Choice of biaxial strain in the (001) plane for a set density of KNbO3 (P4mm)

This entry seeks the biaxial strain in the (001) plane at which KNbO3 (P4mm) has a density of 4.131 g/cm³. A deviation of 0.020 g/cm³ is accepted. The runs use PET-OMat-S in UPET. Runs are available only at the following settings: -2.4, -1.6, -0.8 and 0 %.

At 0 % the result is 4.355 g/cm³. The opening run used the extreme setting at one end. Its value lay above the target. The remaining candidates all lie on one side of it. Of these, -0.8 % comes next. It yields 4.332 g/cm³. The last step fell short. Going on to -1.6 % gives 4.127 g/cm³. The tolerance is met. The search is complete after three runs. Interpolating between the runs gives about -1.584 % for exactly 4.131 g/cm³.